## Finding the pressure that gives Co2NiSi6 (Immm) the wanted lattice parameter b

Task: find the pressure at which the lattice parameter b of Co2NiSi6 (Immm) reaches 5.25 Å, within 0.01 Å. We answer this with PBE calculations in VASP. You can run the calculation at 0, 5, 10, 15 and 20 GPa, but at no other setting.

First we calculate at 0 GPa. This gives 5.37 Å. The current value is too high. Because pressure usually shortens the lattice parameters, the next setting is 5 GPa. This run gives 5.33 Å. A straight line through the last two points crosses the target near 15.0 GPa. The closest setting we can run is 15 GPa. It gives 5.25 Å. This is close enough to 5.25 Å. We stop after three runs.